Calculations with PBE in GPAW are used to establish the pressure that gives Ta3Cr3W2N4 (P4mm) a mean nearest-neighbour distance of 2.1065 Å, to within 0.0006 Å. The available settings are restricted to 0, 2, 4 and 6 GPa.

The first run, at 0 GPa, gives 2.1102 Å. Because pressure usually brings the atoms closer together, a value that is too high indicates on which side the search should continue. Accordingly, 2 GPa is tried next, and 2.1063 Å is obtained. Accordingly, 2 GPa is the setting sought, with a value of 2.1063 Å.